## Shear modulus screening across crystals of 5 elements

Question: which of 10 crystals of 5 elements has a shear modulus of 65.5 GPa, within 3.0 GPa? Shear modulus was calculated one candidate at a time with PET-OMAD-S in UPET. The table lists the volume per atom for each candidate, from previous calculations.

\begin{tabular}{lrr}
\hline
candidate & structure & volume per atom (Å³) \\
\hline
Zn4Cd4TeSe3S4 & Pm & 24.1 \\
Mg4Si2GeSnN8 & P1 & 11.7 \\
Y6GaPbBC & P4mm & 23.4 \\
Ti4PdPt3Si3Sn & R3m & 17.2 \\
ZrHfTi2Si2Ge2 & Pm & 16.3 \\
Al8InBSb4As6 & Pm & 24.7 \\
Cd2Ag4GeSnS8 & Pm & 23.0 \\
Ga3In3Sb2AsP3 & Cm & 25.8 \\
ZnCd2HgSe2S2 & R3m & 25.1 \\
GaIn3Sb2AsP & Pmm2 & 29.0 \\
\hline
\end{tabular}

In crystals of 5 elements, the volume per atom and shear modulus have mostly moved in opposite directions in earlier results: a larger volume per atom, a lower shear modulus. That is used to pick the next candidate.

First candidate: Ga3In3Sb2AsP3, with a shear modulus of 28.3 GPa.

Too low, so next a crystal with a smaller volume per atom: Ti4PdPt3Si3Sn (17.2 Å³), which gives 64.2 GPa.

This crystal meets the target within the tolerance. Total: two runs.